Pressure and the minimum direct gap of MoTe4Br (P-1)

At which pressure does MoTe4Br (P-1) reach a minimum direct gap of 1.005 eV, to within 0.008 eV? This is settled by r2SCAN+rVV10 calculations run in VASP 6.6.1. Only 0, 1, 2 and 4 GPa are available as settings for the runs.

Starting point 4 GPa yields 0.849 eV. Undershoot on run one, taken at the limit of the settings. Moving inward to 2 GPa, the value is 0.928 eV.

Fitting a straight line to the last pair of runs points to about 0.1 GPa. At 0 GPa, the nearest setting on offer, the result is 1.001 eV. Close enough to 1.005 eV. Done after three runs.

Below is the full list of runs, kept in the order in which they were done.

```
pressure (GPa),minimum direct gap (eV)
4,0.849
2,0.928
0,1.001
```